**Adjustment of thickness of a film with (11-20) faces to obtain a given band gap in MgZnO2 (P-6m2)**

Calculations with PBE in VASP 6.6.1 are used to identify the thickness of a film with (11-20) faces that brings the band gap of MgZnO2 (P-6m2) to 1.319 eV, within 0.007 eV. The set of permitted settings comprises 3.5, 5.3, 7 and 8.8 Å and nothing beyond these.

An initial calculation at 5.3 Å yields 1.333 eV. The result lies above the target. Since one run alone does not show which way to go, a further calculation follows at 3.5 Å. It yields 1.529 eV. The previous step moved away from the target, so the search turns to 8.8 Å, on the opposite side. This yields 1.282 eV. The target is enclosed by the values obtained at 5.3 Å and 8.8 Å. A run at 7 Å, situated between the two, produces 1.315 eV. This agrees with the target within the tolerance, so no further calculation is required.